**Which of the sheets that contain selenium had the ionisation energy we wanted**

We had 9 sheets that contain selenium and wanted one with an ionisation energy of 6.240 eV, give or take 0.020 eV. Each candidate took its own SCAN calculation in VASP, one after the other. The geometries came from an earlier relaxation with PBE+D3(BJ).

Earlier calculations had already given us the band gap of all the candidates. They are listed here.

<table>
<tr><th>candidate</th><th>form</th><th>band gap (eV)</th></tr>
<tr><td>WTeSe</td><td>4 layers</td><td>0.7</td></tr>
<tr><td>InSe</td><td>single layer</td><td>1.9</td></tr>
<tr><td>Sb4Te3Se3</td><td>2 layers</td><td>0.3</td></tr>
<tr><td>MoSe2</td><td>single layer</td><td>1.7</td></tr>
<tr><td>Sb2Se3</td><td>2 layers</td><td>0.9</td></tr>
<tr><td>Bi2Te2Se</td><td>single layer</td><td>1.0</td></tr>
<tr><td>As2Se3</td><td>2 layers</td><td>0.9</td></tr>
<tr><td>BiSbTeSe2</td><td>2 layers</td><td>0.7</td></tr>
<tr><td>BiSbTe2Se</td><td>2 layers</td><td>0.5</td></tr>
</table>

Among sheets that contain selenium, earlier results showed a larger band gap mostly going with a higher ionisation energy, and that guided which candidate we picked.

Our first calculation was for BiSbTeSe2 and gave an ionisation energy of 5.491 eV. It was too low, so we went for a crystal with a larger band gap. That was Bi2Te2Se, at 1.0 eV, and it came out at 5.496 eV. With the result below the target, we chose MoSe2, which had a larger band gap at 1.7 eV, and got 5.502 eV. To bring the value up, the next pick had a larger band gap. It was InSe, whose band gap was 1.9 eV, and the result was 6.253 eV. That matched the target of 6.240 eV, and the search ended after four runs.